Runs with PBE in VASP 6.6.1 determine the strain along [001] under uniaxial stress at which AlGa3O6 (Cm) has a volume per atom of 10.598 Å³, within 0.006 Å³. Only the settings -1.5, -0.75, 0, +0.75 and +1.5 % are available for this search.

The first run, at +0.75 %, gives 10.629 Å³. The value so far is too high. Since stretching a crystal usually gives it more volume, the search moves to −0.75 %, which gives 10.568 Å³. A straight line through the last two runs reaches the target at about −0.01 %. The nearest available setting is 0 %, and it gives 10.599 Å³. This lies within the tolerance, so the search stops here.